# Locating the biaxial strain in the (001) plane that sets the density of MnFeNi6 (P4/mmm)

We searched for the biaxial strain in the (001) plane at which the density of MnFeNi6 (P4/mmm) equals 8.611 g/cm³ to within 0.006 g/cm³. All runs used SevenNet-0 as implemented in SevenNet 0.13.0. The accessible settings are restricted to -0.75, 0, +0.75 and +1.5 %.

The first run, at +0.75 %, gave 8.570 g/cm³.
So far the result is too low. It is known that stretching a crystal usually lowers its density. The search therefore moves to -0.75 %. There the value is 8.659 g/cm³.
A straight line through the last two runs reaches the target at about +0.06 %. The nearest available setting is 0 %, which gave 8.614 g/cm³.
This meets the tolerance. In total, the search required three runs.